Searching crystals of space group R-3m for a given effective electron mass

The question addressed here is which of 12 crystals of space group R-3m reaches an effective electron mass of 0.57 mₑ, allowing a deviation of 0.02 mₑ. Candidates were calculated singly with r2SCAN in VASP. The table below gives, for each candidate, the band gap obtained in earlier calculations.

```json
[
  {"candidate": "Ga4InN5", "band gap (eV)": 1.0},
  {"candidate": "KHF2", "band gap (eV)": 7.4},
  {"candidate": "Mg4SnSe3S2", "band gap (eV)": 1.3},
  {"candidate": "CdCN2", "band gap (eV)": 2.8},
  {"candidate": "LiBiO2", "band gap (eV)": 1.5},
  {"candidate": "LiHF2", "band gap (eV)": 9.2},
  {"candidate": "NaTlSe2", "band gap (eV)": 0.4},
  {"candidate": "LaY3Zr4O14", "band gap (eV)": 3.7},
  {"candidate": "K4ZnP2", "band gap (eV)": 1.3},
  {"candidate": "NaHF2", "band gap (eV)": 7.9},
  {"candidate": "LaAgO2", "band gap (eV)": 3.3},
  {"candidate": "CsPt2Te3", "band gap (eV)": 0.8}
]
```

Earlier results for crystals of space group R-3m show that those with a larger band gap mostly have a larger effective electron mass. This tendency guides the choice of the next candidate. The search begins with Mg4SnSe3S2, which gives 0.39 mₑ. The value lies below the target. LaY3Zr4O14, whose band gap is larger at 3.7 eV, is therefore calculated next and gives 0.78 mₑ. The last two results define a straight line. It reaches the target at a band gap of about 2.4 eV. Among those left, CdCN2 is closest, at 2.8 eV, and gives 0.67 mₑ. Linear estimate from the last two points: target at a band gap of about 2.0 eV. Closest remaining candidate: LiBiO2, at 1.5 eV. Result: 0.41 mₑ. With four runs completed, the search is closed without a result. The wanted crystal is expected to have a band gap somewhere between 1.5 eV and 2.8 eV, according to the results and the rule followed throughout, and no untried candidate meets this condition. The closest value was 0.67 mₑ, found for CdCN2.